Tuning the mean nearest-neighbour distance of GaInSe2 (R3m) by pressure

For GaInSe2 (R3m), the question was at which pressure its mean nearest-neighbour distance would equal 2.4971 Å, to within 0.0030 Å. Runs with r2SCAN+D3(BJ) in the unnamed plane-wave code were made to answer it. Runs could be performed only at 0, 2, 4 and 6 GPa.

The first value obtained, at 0 GPa, was 2.5542 Å. Because pressure usually brings the atoms closer together, and the value obtained so far was too high, the appropriate next setting was 4 GPa. It gave 2.5128 Å. Drawing a straight line through the last two results placed the target near 5.5 GPa. The closest setting available was 6 GPa, and it gave 2.4959 Å. The search was therefore finished, having reached 2.4971 Å within the tolerance.